Our question: at what strain along [100] under uniaxial stress does the volume per atom of Sc5AlN6 (C2/m) reach 10.756 Å³, within 0.007 Å³? We answer it with PBEsol calculations in Quantum ESPRESSO 7.5. The available settings are 0, +0.75, +1.5 and +2.25 %. No values in between can be computed here.

Our starting point is 0 %. There the value is 10.704 Å³.

So far the value is too low. Since stretching a crystal usually gives it more volume, the search moves to +0.75 %. That run gives 10.752 Å³. That meets the tolerance. No further runs are needed.